Using PET-OMat-S as run in UPET, calculations are performed for Ti5CN4 (R-3m) at several values of the biaxial strain in the (11-20) plane until its volume per atom lies within 0.02 Å³ of 9.48 Å³. The calculations are possible at the settings -3, -2, -1 and 0 % and at no others.

Starting at 0 %, the calculation returns 9.73 Å³.

Stretching a crystal usually gives it more volume, as is known from physics. With the current value too high, this fixes the side on which the next setting lies, and -1 % was therefore run. Its result was 9.61 Å³.

Drawing a straight line through the last two runs places the target near -2.1 %. The closest setting that can be used is -2 %, and there the result is 9.48 Å³.

This result lies close enough to the target, so no further runs are needed.